Here's the question. At what strain along [11-20] under uniaxial stress does the mean nearest-neighbour distance of ZrSe2 (CdI2 type) reach 2.6585 Å, within 0.0010 Å? We answer it with LDA calculations in SIESTA. The choices are -4.5, -3, -1.5 and 0 %. Those are the only settings we can run.

We start at 0 %. That gives 2.6713 Å.

The last value was too high. We know stretching a crystal usually moves its atoms apart. That tells us the side to search. -1.5 % is next, and it gives 2.6641 Å.

The straight line through the last two results reaches the target near -2.7 %. So next is -3 %, the closest we have. That gives 2.6586 Å.

Close enough to 2.6585 Å. We can stop.